We sought the biaxial strain in the (001) plane at which the density of states near the Fermi level of LaFe2P2 (I4/mmm) reached 0.793 states/eV per atom to within 0.005 states/eV per atom, using PBE calculations in GPAW. Runs were possible only at -1.6, -0.8, 0, +0.8 and +1.6 %.

We started at 0 %, which gave 0.736 states/eV per atom. The value was below the target, and the direction was not yet known, so we tried +1.6 % next. This gave 0.690 states/eV per atom.

From a straight line through the last two points, the target lay at about -1.98 %. The run at -1.6 %, the nearest setting, gave 0.796 states/eV per atom. The value was within the tolerance, which ended the search.

The runs are listed below in the order in which they were done.

| strain (%) | DOS within 0.2 eV of the Fermi level (states/eV per atom) |
|---|---|
| 0 | 0.736 |
| 1.6 | 0.690 |
| -1.6 | 0.796 |